# Entropy at 298 K of InP (zinc blende) as a function of share of P replaced by Sb

Calculations with PBEsol in VASP are used to find a suitable share of P replaced by Sb for InP (zinc blende). The target is an entropy at 298 K of 32.59 J/(K·mol of atoms). The tolerance is 0.60 J/(K·mol of atoms). The available settings are limited to 0, 25, 50, 75 and 100 %.

At 100 %, the first run gives 44.41 J/(K·mol of atoms).

With 50 %, the second run gives 38.66 J/(K·mol of atoms). It is chosen because the first run, made at the end of the range, gave a value that is too high. Only one side of the range was left to search.

The last step went in the right direction but not far enough. The next run goes further, to 25 %. It gives 35.56 J/(K·mol of atoms).

The last two results define a straight line. This line meets the target at about 1 %. The next run uses the nearest setting, 0 %, and gives 32.27 J/(K·mol of atoms).

This value lies within the tolerance. The search is complete after four runs.

The table that follows gives all runs in the sequence in which they were carried out.

\begin{tabular}{lr}
\hline
share replaced (\%) & entropy at 298 K (J/(K·mol of atoms)) \\
\hline
100 & 44.41 \\
50 & 38.66 \\
25 & 35.56 \\
0 & 32.27 \\
\hline
\end{tabular}